## Setting the mean nearest-neighbour distance of Co2NiPt (P3m1) by means of strain along [1-100] under uniaxial stress

The target is a mean nearest-neighbour distance of 2.4921 Å for Co2NiPt (P3m1), with a tolerance of 0.0007 Å. The setting varied is the strain along [1-100] under uniaxial stress. Each run uses MACE-MPA-0 in MACE. Calculations are available only at -2.4, -1.6, -0.8 and 0 %.

The starting point is 0 %. There the value is 2.4934 Å. A result that is too high calls for a change of setting. The change is chosen because stretching a crystal usually moves its atoms apart. -1.6 % is taken next. It yields 2.4861 Å. The target lies between the results at -1.6 % and 0 %. The next run is at -0.8 %, between the two. It gives 2.4898 Å. Settings -0.8 % and 0 % are neighbours. One result lies above 2.4921 Å, the other below it. Both are outside the tolerance. The closer result belongs to 0 % and is 2.4934 Å. A linear estimate places the target at about -0.29 %.